Which of 16 films that contain gallium has an ionisation energy of 5.37 eV, within 0.10 eV, is determined by calculating the ionisation energy for one candidate at a time with HSE06@PBE in GPAW 26.7.0. The calculations were performed on structures relaxed in advance with PBEsol.

Values of band gap from earlier calculations are available for all candidates. They are given below.

```
candidate           crystal structure                     film  band gap (eV)
Al4Ga2Sb3P3(11-20)                  –    9 Å, P at the surface          1.212
GaSb(10-10)                  wurtzite                    7.5 Å          1.059
Al2GaInO6(10-10)                P-3m1                    8.2 Å          3.318
Ga2AsP(100)                     P-4m2                   13.7 Å          1.440
AlGa2AsP2(100)                  I-4m2                    5.9 Å          0.888
LiGaS2(010)                    Pna2_1                    7.9 Å          4.030
Ga2Se3(010)                         –  12 Å, Se at the surface          2.146
AlGa2N3(010)                     Imm2                   14.2 Å          3.428
AlGa2As3(100)                    Imm2                    4.0 Å          2.388
AlGaInSb3(100)                   Imm2                   11.1 Å          1.025
Al2Ga2P3Cl3(100)                    –   10 Å, P at the surface          2.067
Ga2SiGeO7(010)                     Cm                    4.1 Å          3.471
Al2GaAs3(11-20)                  P3m1                    6.0 Å          0.859
Ga2InP3(100)                    I-4m2                    3.9 Å          2.350
Ga3InAs2P2(010)                    Cm                    4.0 Å          2.321
Ga4BN5(10-10)                       –   14 Å, B at the surface          3.195
```

Earlier results for films that contain gallium show that those with a larger band gap mostly have a higher ionisation energy. For films that contain gallium, this is used to guide the choice.

The ionisation energy of AlGa2N3(010), taken first, comes out as 6.79 eV. A smaller band gap is sought because the last value is too high. The candidate Ga2AsP(100) (1.440 eV) is taken and gives 5.42 eV. This result is close enough to 5.37 eV, and the crystal is taken as the one sought. In total, two runs were made.